This section describes a search for the biaxial strain in the (001) plane that brings the mean nearest-neighbour distance of WMo (Cmmm) to 2.66 Å, with a tolerance of 0.01 Å. All runs use PBE in VASP. The available settings are limited to -3.6, -2.4, -1.2 and 0 %, and no runs are possible at other values.

The initial setting is -2.4 %, for which the calculation gives 2.69 Å. The value obtained so far is too high. Since stretching a crystal usually moves its atoms apart, the next run is made with -3.6 %, which gives 2.66 Å. The target is thereby met within the tolerance, so no further runs are made.